We want to find the pressure at which LaP (rock salt) has a Grüneisen parameter of 1.156, give or take 0.010. To do so, we run calculations with PBEsol in Quantum ESPRESSO 7.5. It helps to keep in mind that the calculations cover just 0, 2, 4, 6 and 8 GPa, and nothing beyond these settings.

We begin at 2 GPa, which gives 1.334. That is too high, and a single run does not show which way to move, so a second run is made at 0 GPa. It gives 1.413.

A linear estimate from the last two runs puts the target near 6.5 GPa. The nearest setting we can use is 6 GPa, and it yields 1.208. The last two points, joined by a straight line, suggest about 7.5 GPa. So the next run is at 8 GPa, the nearest setting, with a result of 1.153. This result is within the tolerance, which brings the search to an end.

Taken together, the runs described above look like this, listed in the order they were performed.

| pressure (GPa) | Grüneisen parameter at 300 K |
|---|---|
| 2 | 1.334 |
| 0 | 1.413 |
| 6 | 1.208 |
| 8 | 1.153 |